Calculations with PBEsol in VASP are used to determine the share of La replaced by Y at which La (fcc) has a density of 5.241 g/cm³, within 0.100 g/cm³. Runs can be carried out at 0, 25, 50, 75 and 100 %, and at no other settings.

For the first run, at 100 %, the value obtained is 4.807 g/cm³. Because the opening run at the extreme end of the range already produced a value below the target, the search could move in one direction only. At 75 % the result was 5.292 g/cm³. The result is close enough to the target value of 5.241 g/cm³, so the search ends after two runs. By interpolation between the runs, the value of exactly 5.241 g/cm³ corresponds to about 77.6 %.